To find which of 10 films that contain zinc reaches a surface energy of 0.810 J/m² within 0.040 J/m², candidates are calculated in turn with MACE-MPA-0+D3(BJ) in MACE. For each candidate, the mean nearest-neighbour distance has been computed before. The following table lists these values.

| candidate | crystal structure | film | mean nearest-neighbour distance (Å) |
|---|---|---|---|
| ZnSnO3(0001) | R-3 | 9.5 Å | 1.992 |
| ZnSe(110) | zinc blende | 10.1 Å | 2.423 |
| MgZn2O3(010) | Imm2 | 4.8 Å | 1.907 |
| ZnHg4Te5(100) | I-4m2 | 4.6 Å | 2.733 |
| MgZnCdO3(11-20) | P3m1 | 10.1 Å | 1.983 |
| InGaZnO4(11-20) | R3m | 6.7 Å | 1.961 |
| ZnHgSeS(11-20) | P3m1 | 4.1 Å | 2.380 |
| ZnS(110) | zinc blende | 5.8 Å | 2.293 |
| MgZnO2(11-20) | P3m1 | 8.2 Å | 1.940 |
| ZnHgS2(11-20) | R3m | 5.9 Å | 2.361 |

Previous work on films that contain zinc indicates that a larger mean nearest-neighbour distance usually accompanies a lower surface energy. This relation helps decide which candidate to try next. Starting with ZnHgSeS(11-20), we obtain 0.356 J/m². To raise the value toward the target, we move to a smaller mean nearest-neighbour distance with ZnSnO3(0001), whose mean nearest-neighbour distance is 1.992 Å. Its result is 0.818 J/m². This is the crystal the search was looking for, so no further candidates need to be checked.